The task is to find the biaxial strain in the (0001) plane that brings the in-plane stress of Sb (R-3m) to 2.34 GPa, within 0.20 GPa, using LDA in Quantum ESPRESSO 7.5. Our options for the calculation are -2.4, -1.2, +1.2 and +2.4 %. Any answer has to be one of these.

We start at -1.2 % and get -1.07 GPa. Here is the reasoning. The value is too low, and more stretching needs more tensile stress. Following that, we pick +1.2 % and get 1.21 GPa. If the change were linear, the target would be at about +2.4 %. Nearest to that is +2.4 %, and the run there gives 2.37 GPa. Here the result is inside the tolerance, and the search is done after three runs.